Goal: find, among 12 titanium-doped crystals, a crystal with a change in volume per atom of -0.389 %, within 0.090 %. We run r2SCAN+SOC in the unnamed plane-wave code on one candidate at a time.

Earlier calculations give us the distance to the site's neighbours for each candidate, listed here:

```
candidate,crystal structure,defect,mean distance to neighbours (Å)
MgBi2O6,P4_2/mnm,"Ti-doped, cell of 36 atoms",1.983
Nb4O5,P4_2/nmc,"Ti-doped, cell of 36 atoms",2.049
LuH2,fluorite,"Ti-doped, cell of 24 atoms",2.008
TaNb2C3,P2/m,"Ti-doped, cell of 24 atoms",2.215
NbCu3S4,P-43m,"Ti-doped, cell of 32 atoms",2.270
VIr3,Cu3Au type,"Ti-doped, cell of 32 atoms",2.721
Nb3In,Pm-3n,"Ti-doped, cell of 32 atoms",3.086
ReB2,P6_3/mmc,"Ti-doped, cell of 24 atoms",2.273
Hf4Co7Ge6,Im-3m,"Ti-doped, cell of 34 atoms",2.734
TaC,rock salt,"Ti-doped, cell of 54 atoms",2.227
Nb2GaC,P6_3/mmc,"Ti-doped, cell of 32 atoms",2.131
VMoB4,Pmmm,"Ti-doped, cell of 24 atoms",2.351
```

In titanium-doped crystals, the trend from earlier results is that the change in volume per atom is mostly larger where the distance to the site's neighbours is larger. We'll let that guide the choice.

1. Starting with Ti-doped LuH2, the result is -4.188 %.
2. This is too low. A crystal with a larger distance to the site's neighbours is next. This is Ti-doped Nb3In, with a distance to the site's neighbours of 3.086 Å. It gives -0.058 %.
3. The value being too high, the search turns to Ti-doped VIr3, which has a smaller distance to the site's neighbours (2.721 Å). Its calculated value is 0.407 %.
4. So Ti-doped VIr3 took us further from the target, even though distance to the site's neighbours said otherwise. Distance to the site's neighbours is only a rough guide, and the search continues. Since the result is above the target, we pick Ti-doped VMoB4 with its smaller distance to the site's neighbours of 2.351 Å. That gives 0.910 %.
5. So Ti-doped VMoB4 took us further from the target, even though distance to the site's neighbours said otherwise. Distance to the site's neighbours is only a rough guide, and the search continues. Since the result is above the target, we pick Ti-doped Nb4O5 with its smaller distance to the site's neighbours of 2.049 Å. That gives -0.336 %.

So this is the crystal we were looking for.